Screening of crystals that contain zinc for a target band gap

Which of 12 crystals that contain zinc has a band gap of 1.84 eV, within 0.07 eV, is determined by calculating the band gap for one candidate at a time with rSCAN in VASP. Structural relaxation had been carried out separately, with r2SCAN, prior to these calculations. The mean atomic mass is already known for each candidate and is listed below.

```
candidate,structure,mean atomic mass (u)
Ba2ZnN2,I4/mmm,73.6
Zn2Sn2Sb3P,C2,95.6
MgZnGe2O6,Cm,33.1
Mg2ZnCdTe4,P3m1,92.1
La2ZnNiO6,R-3,49.8
MgZnTe2,R-3m,86.2
MgZn4O5,Cm,36.6
MgZn3O4,Cc,35.6
Zn6Se5S,Cm,68.3
Zn2GaIn3O8,R-3m,48.1
ZnF2,fluorite,34.5
ZnGeSbP,I2_12_12_1,72.7
```

Among crystals that contain zinc, a higher mean atomic mass has mostly gone with a smaller band gap in earlier results. The choice of candidate is guided by this.

For ZnF2, the first candidate, a band gap of 4.23 eV is obtained. As the last value lies above the target, MgZnTe2, with a higher mean atomic mass of 86.2 u, follows. It yields 0.00 eV. The last two results, joined by a straight line, point to a mean atomic mass of about 63.7 u. The candidate Zn6Se5S, with 68.3 u, lies closest and gives 1.89 eV. This is the crystal that was looked for. The search is concluded after three runs.